## ZnCdSe2 (P6_3mc): density against biaxial strain in the (0001) plane

This search varies the biaxial strain in the (0001) plane for ZnCdSe2 (P6_3mc). The target is a density of 5.02 g/cm³, give or take 0.02 g/cm³. The calculations use PET-OMat-S in UPET. We can run at -3, -1.5, 0, +1.5 and +3 %. No other settings are possible.

At 0 %, the first run yields 5.22 g/cm³.

The value so far is too high. We know that stretching a crystal usually lowers its density. This points to +3 % as the next setting. It gives 5.02 g/cm³.

The result lies within the tolerance. No further runs are needed.